Crystals of space group I4/m: locating a crystal by its band gap

Target: band gap equal to 2.82 eV within 0.10 eV, among 11 crystals of space group I4/m. Method vdW-DF-C09, code SIESTA 5.4.2, one candidate per run.

The mean nearest-neighbour distance of each candidate is known from earlier calculations:

| candidate | mean nearest-neighbour distance (Å) |
|---|---|
| Sr2MgWSe6 | 2.6504 |
| Ba2CaWO6 | 2.1425 |
| Mg4Sc | 3.0810 |
| ScAg4 | 2.8877 |
| In2Te5 | 2.8875 |
| Sr2MgWS6 | 2.5122 |
| Sr2TiSnO6 | 2.0912 |
| Sr2MgWO6 | 2.0743 |
| Ba2CaMoO6 | 2.1376 |
| ScAu4 | 2.8847 |
| Ga2Te5 | 2.7362 |

Among crystals of space group I4/m, a larger mean nearest-neighbour distance has mostly gone with a smaller band gap in earlier results, so the search uses that. First candidate: Sr2MgWS6, with a band gap of 0.00 eV. The result is too low. Sr2MgWO6, whose mean nearest-neighbour distance is 2.0743 Å and so smaller, gives 2.95 eV. Linear estimate from the last two points: mean nearest-neighbour distance about 2.0936 Å. Nearest candidate left: Sr2TiSnO6 at 2.0912 Å. Result: 2.88 eV. This crystal meets the target within the tolerance. Total: three runs.